We look for the strain along [0001] under uniaxial stress at which TaNbN (P3m1) has a transverse strain of 0.17 %, within 0.03 %, using PBEsol calculations in VASP 6.6.1. Calculations are available only at the following settings: -1, -0.5, +0.5 and +1 %.

We start at +0.5 % and obtain -0.17 %.

So far the result is too low. It is known that a crystal that is stretched in one direction usually shrinks across it. The search therefore continues with -0.5 % and obtains 0.17 %.

The search is complete, since the result now meets the target of 0.17 % within the tolerance. It used two runs.